This section looks among 12 crystals that contain germanium for one whose volume per atom lies within 0.60 Å³ of 22.46 Å³. Each candidate was calculated in turn with PET-MAD-S 1.6 in UPET.

For all candidates the mean atomic mass is known beforehand, as shown here.

```
candidate        structure  mean atomic mass (u)
CdGeBiN               P3m1                 102.0
Ge2BiSb3S8            C222                  69.7
Cs2GeSnBr2Cl4       I4/mmm                  75.9
ZrTiTa2Si3Ge            Pm                  82.2
SrGeS3                 R3m                  51.3
SiGe           zinc blende                  50.4
Si2GeSnC2             P3m1                  45.3
Mo2Si3Ge              Amm2                  58.1
Li4MgHg2Ge             R3m                  65.7
Ge2Pb2TeSe3             Cm                 115.5
Ge2Sn3                R-3m                 100.3
HgGeTeS             P4/mmm                 108.2
```

Earlier results for crystals that contain germanium show that those with a higher mean atomic mass mostly have a larger volume per atom, and I used this to guide the choice. A first calculation for SiGe gave 21.41 Å³. With the result too low, a higher mean atomic mass was called for, and SrGeS3 (51.3 u) came next, giving 22.29 Å³. Its value matches the target of 22.46 Å³ within the tolerance, so this is the crystal I was looking for.